### Finding a suitable volume per atom among crystals of space group Amm2

Among 9 crystals of space group Amm2, we search for one whose volume per atom equals 15.84 Å³ to within 0.10 Å³. Each candidate is calculated in turn with EAM in LAMMPS.

We start from the mean atomic mass of the candidates, which is known and listed here.

```
candidate   mean atomic mass (u)
AgAu2Pd3                     137
Co9Cu                         59
Fe9NiPdPt                     72
Fe6CoPd                       63
Fe6CoPt                       74
Fe6CoNi                       57
TaAlCu                        90
Fe2Co2NiPt                    81
Fe3CoAuPd                     88
```

Earlier results give a useful pointer here: among crystals of space group Amm2, those with a higher mean atomic mass tend, in most cases, to have a larger volume per atom as well. The search starts with Fe3CoAuPd, whose volume per atom is found to be 13.01 Å³. Since the value is too low, we move to a crystal with a higher mean atomic mass, namely AgAu2Pd3 at 137 u. Its result is 15.84 Å³. That crystal meets the target within the tolerance, so the search concludes here, having taken two runs.